The change in volume per atom of SrBi2O6 (P-31m) should come to −10.589 %, within 0.500 %. I searched for the pressure that does this, using r2SCAN in the unnamed plane-wave code. Keep in mind that the settings are limited to 3, 6, 9 and 12 GPa.

At 12 GPa, the result was −11.726 %.

The value from the first run was too low, and that run already used an extreme setting. So the search can only go one way. 6 GPa comes next and gives −6.772 %.

The target lies between the results at 6 GPa and 12 GPa. So I tried 9 GPa, which lies between them. It gave −9.416 %.

No setting hits the target. 9 GPa and 12 GPa sit next to each other, and −10.589 % falls between their results. Neither is close enough. The best is 12 GPa at −11.726 %. Linear interpolation puts the target at about 10.5 GPa.